# Tuning the electronic permittivity of GaAl3N4 (P3m1) by varying the biaxial strain in the (0001) plane

Which biaxial strain in the (0001) plane brings the electronic permittivity of GaAl3N4 (P3m1) to 4.927 within 0.010? PBEsol runs in VASP decide it. Choice of setting is restricted to -1.5, 0, +1.5 and +3 %.

First run at 0 %: 4.838. The result is too low. To find the direction, a run at -1.5 % follows: 4.797.

The last two points, joined by a straight line, give about +3.3 %. Closest available is +3 %, giving 4.963. By a linear estimate the target lies at about +2.0 %. Next run at +1.5 %, the nearest setting: 4.893. No setting meets the target. The target of 4.927 lies between the results for +1.5 % and +3 %, but neither is within tolerance. Closest is +1.5 %, with 4.893. A straight line between the two results reaches the target at about +2.2 %.